This section follows a search for the strain along [0001] under uniaxial stress that gives Bi3Sb2Te5 (R-3m) a volume per atom of 31.225 Å³, within 0.020 Å³, the volume per atom being calculated with PBEsol in VASP. The calculations, however, can be carried out only at the settings -1, 0, +1 and +2 %, and the answer must therefore be sought among these values.

The first run, at 0 %, gives 31.056 Å³. It is known that stretching a crystal usually gives it more volume. With the current value too low, this fixes the side on which the search must continue, and the run with +1 % returned 31.179 Å³. This is closer, though not yet close enough, so we continue in the same direction to +2 %, where the result is 31.300 Å³. No available setting gives a result within the tolerance. The target 31.225 Å³ falls between the results for the neighbouring settings +1 % and +2 %, yet both remain too far from it. Of these, +1 % comes closest, at 31.179 Å³. Interpolating linearly between them, the target would be reached near +1.4 %.